This part searches for a value of the biaxial strain in the (0001) plane that brings the volume per atom of CoNi2Si6 (P-3m1) to 13.198 Å³. Results within 0.010 Å³ count as a match. The method is PET-OMat-S, and the program is UPET. Runs are possible only at the following settings: -0.5, 0, +0.5 and +1 %.

At 0 %, the first run gives 13.052 Å³. So far the result is too low. Since stretching a crystal usually gives it more volume, the next setting should be +0.5 %. The run with +0.5 % gives 13.124 Å³. I drew a straight line through the last two results. It meets the target at about +1.01 %. The nearest setting is +1 %, which gives 13.200 Å³. This is within the tolerance. The search is complete.

The following table gives each run in the order of calculation.

| strain (%) | volume per atom (Å³) |
|---|---|
| 0 | 13.052 |
| 0.5 | 13.124 |
| 1 | 13.200 |